**MgFeO2 (R-3m): in-plane stress against biaxial strain in the (0001) plane**

Question: at which biaxial strain in the (0001) plane does the in-plane stress of MgFeO2 (R-3m) reach 2.803 GPa, within 0.500 GPa? We answer this with PBEsol calculations in VASP. Only the settings -1.6, -0.8, +0.8 and +1.6 % are available for runs.

The search begins at -1.6 %, with a result of -5.336 GPa.

So far the result is too low. From physics, more stretching needs more tensile stress. The next setting is chosen on the side this points to. -0.8 % gives -2.578 GPa.

A linear estimate from the last two points puts the target near +0.76 %. We run +0.8 %, the closest setting. It gives 2.454 GPa.

This value is close enough to the target of 2.803 GPa. The search took three runs.